Among 11 crystals that contain silicon, we look for one with a shear modulus of 48 GPa, within 4 GPa. The shear modulus is calculated for one candidate at a time with PET-OMat-S in UPET.

Here is the volume per atom for each candidate, as found in earlier calculations.

```
candidate,volume per atom (Å³)
Si3Ge4Pb (P3m1),24.42
Si2GeSn5 (Cm),30.60
W3MoSi8 (P2/m),13.65
Si3Ge (Cmcm),21.13
CaHfNi4Si4 (C2/m),14.35
Nb3Si3C5 (Cm),10.91
NbPtSi2 (P4/mmm),14.83
ZnCu2SiSe4 (I-4),21.80
HfNi2MoSi8 (P2/m),15.10
Li18Ga5Si3 (P3m1),15.79
WMoSi2Ge2 (Amm2),14.48
```

Previous results for crystals that contain silicon point to a pattern. Those with a larger volume per atom tend to have a lower shear modulus, and this pattern steers the search.

First in line is W3MoSi8, with a result of 159 GPa.

To bring the value down toward the target, we take Si3Ge4Pb, with a larger volume per atom of 24.42 Å³. Its result is 29 GPa.

A straight line through the last two results puts the target at a volume per atom of about 22.85 Å³. Of the candidates left, ZnCu2SiSe4 comes nearest (21.80 Å³), and it gives 29 GPa.

This is too low, so the next candidate should have a smaller volume per atom: Si3Ge, with 21.13 Å³. It gives 57 GPa.

No crystal turns up at the end of this search. What the calculations have shown, combined with the rule used to pick candidates, is that the right volume per atom should fall between 21.13 Å³ and 21.80 Å³. None of the candidates still untested has a value in that interval. Among the four runs carried out, Si3Ge came nearest, at 57 GPa.